I searched for the biaxial strain in the (001) plane at which the minimum direct gap of SiGeSn2O8 (P2/m) comes to 0.937 eV, with a tolerance of 0.010 eV, running PBEsol in VASP 6.6.1. Before these calculations, the geometries had already been relaxed with PBE. Keep in mind that I can only compute at 0, +0.75, +1.5 and +2.25 %.

My first run was at +2.25 %, which gives 0.866 eV. A run at one limit of the range gave a value that is too low. The search can only move inward from there. Next comes +1.5 %, with a result of 0.938 eV.

That falls inside the tolerance, and the search took two runs in total. Between the runs, an interpolation puts exactly 0.937 eV at about +1.510 %.